# Which of the bismuth-doped crystals has the wanted substitution energy

Here we look for a crystal among 9 bismuth-doped crystals with a substitution energy of 6.89 eV, within 0.20 eV, calculating the substitution energy with PBEsol in VASP 6.6.1 candidate by candidate.

Here are the candidates together with their distance to the site's neighbours, as found in earlier calculations.

| candidate | crystal structure | defect | mean distance to neighbours (Å) |
|---|---|---|---|
| PtTeS | P3m1 | Bi-doped, cell of 27 atoms | 2.737 |
| MgTiB2O6 | R-3 | Bi-doped, cell of 40 atoms | 2.213 |
| InAgSeS | R3m | Bi-doped, cell of 28 atoms | 2.921 |
| Zn2BeCd3S6 | P3m1 | Bi-doped, cell of 36 atoms | 2.712 |
| Zr2Hf2CN3 | P3m1 | Bi-doped, cell of 32 atoms | 2.432 |
| CoNiSi | half-Heusler | Bi-doped, cell of 24 atoms | 2.464 |
| CdHgSeS | R3m | Bi-doped, cell of 28 atoms | 2.791 |
| Al2AsP | R3m | Bi-doped, cell of 52 atoms | 2.638 |
| CdTe | wurtzite | Bi-doped, cell of 36 atoms | 2.824 |

For bismuth-doped crystals, earlier results point to a simple pattern: the distance to the site's neighbours and the substitution energy tend to move in opposite directions. A larger distance to the site's neighbours mostly means a lower substitution energy, and the choice follows from that.

The first candidate is Bi-doped InAgSeS, and its substitution energy comes out as 1.62 eV. That is below the target. Next comes Bi-doped CoNiSi, with a smaller distance to the site's neighbours of 2.464 Å, and it gives 1.98 eV. To bring the value up, a crystal with a smaller distance to the site's neighbours is needed. Bi-doped MgTiB2O6, with a distance to the site's neighbours of 2.213 Å, gives 6.88 eV. That is close enough to 6.89 eV, which makes this the crystal the search was after.